# Tuning the minimum direct gap of SiGeSnN4 (Cm) by biaxial strain in the (001) plane

For SiGeSnN4 (Cm), the biaxial strain in the (001) plane is sought that gives a minimum direct gap of 2.30 eV, with a tolerance of 0.01 eV. All runs use GLLB-SC in GPAW 26.7.0. The crystal structures had been relaxed beforehand with PBEsol. The protocol allows calculations at -1, -0.5, 0, +0.5 and +1 % and at no intermediate or further settings.

First setting: 0 %. Result: 2.37 eV. The result lies above the target. A single run cannot indicate the direction of change, so a second is made at -0.5 %, returning 2.41 eV. On a linear estimate the target lies at about +0.88 %. Of the settings available, +1 % is nearest. It gives 2.21 eV. Drawing a straight line through the two latest results puts the target near +0.33 %, so the next run is at +0.5 %. It gives 2.30 eV. This meets the target of 2.30 eV within the tolerance, and the search stops here.